**Search of crystals of space group P2/m that contain antimony for a given density**

Which of 9 crystals of space group P2/m that contain antimony has a density of 9.541 g/cm³, within 0.200 g/cm³? Candidates are calculated one by one with SevenNet-l3i5 in SevenNet. Mean atomic mass, already available, per candidate:

| candidate | mean atomic mass (u) |
|---|---|
| AlAuSb4O12 | 50.17 |
| RbLuMg4Sb4 | 84.47 |
| Fe3NiSb4 | 89.16 |
| MnCoSb4 | 100.15 |
| Mn3FeSb4 | 88.46 |
| CoOsSb4 | 122.70 |
| AlCuSb4O12 | 42.75 |
| AlAgSb4O12 | 45.22 |
| RbYMg4Sb4 | 75.86 |

For crystals of space group P2/m that contain antimony, a higher mean atomic mass has mostly gone with a higher density in earlier results. That trend steers the selection. Fe3NiSb4 is run first and gives 8.649 g/cm³. This lies below the target. A crystal with a higher mean atomic mass is tried next: MnCoSb4, at 100.15 u. The result is 7.670 g/cm³. MnCoSb4 moves away from the target despite its mean atomic mass. The rule of thumb is only rough. Result too low. Next candidate CoOsSb4, mean atomic mass 122.70 u, higher than before. Result 9.647 g/cm³. This crystal meets the target within tolerance. The search stops here.